We search for the biaxial strain in the (001) plane that brings the mean nearest-neighbour distance of P3N5 (Imm2) to 1.663 Å ± 0.001 Å, using PBEsol in VASP 6.6.1. No settings other than -2.4, -1.2, 0, +1.2 and +2.4 % can be run.

At 0 %, the first calculation yields 1.667 Å. The search moves to -2.4 %, because the value is too high and stretching a crystal usually moves its atoms apart. The result there is 1.663 Å. This meets the target: at -2.4 % the value is 1.663 Å, after two runs.